# Effect of shear strain between [110] and [001] on the mean nearest-neighbour distance of BaSnO3 (cubic perovskite)

The aim is to find the shear strain between [110] and [001] at which the mean nearest-neighbour distance of BaSnO3 (cubic perovskite) reaches 2.2300 Å, within 0.0004 Å. This is determined by calculations with PBEsol in VASP. Calculations can be carried out only at the following settings: 0, +1.5, +3 and +4.5 %.

The first run, at 0 %, gives 2.2333 Å.

At the limit of the range the value obtained was higher than required. The search therefore moves inward to +1.5 %, for which the calculation gives 2.2302 Å.

This satisfies the tolerance. In total the search comprised two runs.